Here's the question. We have 12 crystals of space group P2_1/m. Which one has a formation energy of −1.8920 eV/atom, within 0.1000 eV/atom? We calculate the formation energy with r2SCAN in the unnamed plane-wave code, one candidate at a time. For each candidate we already know the mean atomic mass. Here it is:

```
candidate	mean atomic mass (u)
Ni3Te2	86.3
CoPtSiGe	88.7
MgGeO2	32.2
Ti2NiCu	54.5
PbTiO3	60.6
GeSn2As4	87.1
Ti2NiPdSi2	52.8
Ge2SnN4	45.7
GeSn2N4	52.3
VWO4	49.8
SrTiO3	36.7
AgMo	101.9
```

Here is a useful trend. Among crystals of space group P2_1/m, when the mean atomic mass is higher, the formation energy is mostly higher too. Earlier results show this. We follow it.

Let's begin with Ge2SnN4. We get −0.0008 eV/atom. The value is too high, so we move to a lower mean atomic mass. We take MgGeO2 (32.2 u) and get −1.8806 eV/atom. That matches −1.8920 eV/atom. This is the one. It took two runs.